The aim here is to find the shear strain ε_xy that gives BaTiO3 (cubic perovskite) an energy above the undeformed crystal of 0.8 meV/atom, within 0.3 meV/atom. I ran the calculations with LDA in the unnamed code. The available settings are +0.33, +0.67, +1, +1.33, +1.67 and +2 %. No runs are possible between or beyond these values.

I started at +2 %, which gave 8.1 meV/atom. The value so far is too high. Since the energy rises as the crystal is deformed further, I moved to +1.33 %, which gave 3.6 meV/atom. The value moved the right way, not far enough. At +1 %, further on, I got 2.0 meV/atom. That moved toward the target without reaching it. I continued to +0.33 % and got 0.2 meV/atom. The runs at +0.33 % and +1 % bracket the target. I tried +0.67 %, in between, and got 0.9 meV/atom. Since this lies within the tolerance, no further runs were needed. The search took five runs in total.